At which biaxial strain in the (0001) plane does the in-plane stress of HgCdSe2 (P3m1) reach −0.449 GPa, to within 0.080 GPa? We answer this with PBE calculations in Quantum ESPRESSO. We can run the calculations at -1, -0.5, +0.5 and +1 %, and at no other settings.

Our first run is at +0.5 %. It yields 0.368 GPa. Because more stretching needs more tensile stress, a value that is too high calls for −0.5 % next. This run gives −0.393 GPa. This is within the tolerance, so the search ends here.